**Tuning the density of CdSn5O6 (Pmm2) by biaxial strain in the (001) plane**

At which biaxial strain in the (001) plane does the density of CdSn5O6 (Pmm2) reach 6.73 g/cm³, within 0.03 g/cm³? Calculations with PBE+D3(BJ) in VASP answer this. The available settings are limited to -4.5, -3, -1.5 and 0 %.

A first run at 0 % yields 6.48 g/cm³. So far the result is too low, and because stretching a crystal usually lowers its density, the search moves to −3 %: 6.79 g/cm³.

The target lies between the results at −3 % and 0 %, so −1.5 % is next. It gives 6.64 g/cm³. No available setting gives 6.73 g/cm³ within the tolerance. It falls between the results for −3 % and −1.5 %, and the closer of these is −3 %, with 6.79 g/cm³. Linear interpolation suggests about −2.4 %.